**Searching crystals that contain tungsten for a target mean nearest-neighbour distance**

Using SIESTA at the PBE level, we looked for a crystal among 14 crystals that contain tungsten whose mean nearest-neighbour distance is 2.7182 Å, within 0.0400 Å, one calculation at a time.

The candidates with their known mean atomic mass:

\begin{tabular}{lrr}
\hline
candidate & structure & mean atomic mass (u) \\
\hline
LiLaW2O8 & I-4 & 53.46 \\
Zr2TiWSi8 & C222 & 53.24 \\
CoNiW2 & P4/mmm & 121.33 \\
TiW2CN2 & P-6m2 & 75.93 \\
TaWMoAs3 & P3m1 & 114.25 \\
AuW & CsCl type & 190.41 \\
VWN2 & Imm2 & 65.70 \\
CrW3O12 & P4/mmm & 49.72 \\
NaCrWS4 & P2/m & 55.30 \\
WMoO6 & P4/nmm & 46.97 \\
TaW & Ama2 & 182.39 \\
Al2W & Cmmm & 79.27 \\
WMo & Amm2 & 139.90 \\
HfW2 & cubic Laves & 182.06 \\
\hline
\end{tabular}

Earlier results for crystals that contain tungsten suggest that the mean nearest-neighbour distance is mostly larger where the mean atomic mass is higher, and the search uses this as a guide.

The search starts with VWN2, giving 2.1288 Å. Below the target, hence a higher mean atomic mass: WMo, with 139.90 u, gives 2.7483 Å. This is the crystal sought, so the search ends here.